**Selection from crystals that contain bismuth for a given minimum direct gap**

Looking among 13 crystals that contain bismuth for a minimum direct gap of 3.55 eV within 0.09 eV. Minimum direct gap is calculated for one candidate at a time, with r2SCAN+rVV10 in the unnamed plane-wave code. The table gives the formation energy of each candidate, taken from earlier calculations.

```
candidate           formation energy (eV/atom)
LaBiSe2O (P4/nmm)                      -1.9408
NbSn2BiO6 (Pmm2)                       -1.7443
GeBiSb3S7 (P3m1)                       -0.3334
GeBiSbS4 (R3m)                         -0.3241
Ca2TaBiO6 (Pmm2)                       -2.6038
GeBiSb3Te7 (P3m1)                      -0.1428
GeBiSbTe4 (R3m)                        -0.1389
Cu2Bi2SeSO2 (P4mm)                     -0.8018
ScAl2BiO6 (R3)                         -2.9265
InGeBi3Se7 (P3m1)                      -0.4355
LaBiI2O2 (P4mm)                        -2.2154
Bi4TeSO4 (Cmmm)                        -1.0526
TaSn2BiO6 (Amm2)                       -1.8347
```

Among crystals that contain bismuth, a higher formation energy has mostly gone with a smaller minimum direct gap in earlier results. The choice follows this. Start with LaBiI2O2. Its minimum direct gap is 2.29 eV. The result is too low, so ScAl2BiO6 follows, its formation energy lower at -2.9265 eV/atom. Result 3.52 eV. This is the crystal sought, found after two runs.